For Si5GeN8 (Pm), the question is which biaxial strain in the (010) plane gives a mean nearest-neighbour distance of 1.734 Å, with a tolerance of 0.001 Å. The runs use LDA in VASP. Calculations are available only at -2.4, -1.6, -0.8 and 0 %.

The search begins at −0.8 %, which gives 1.725 Å.

The value found up to this point is too low. Stretching a crystal usually moves its atoms apart, so the search moves to 0 %, where the result is 1.734 Å.

This meets the target of 1.734 Å within the tolerance, which ends the search.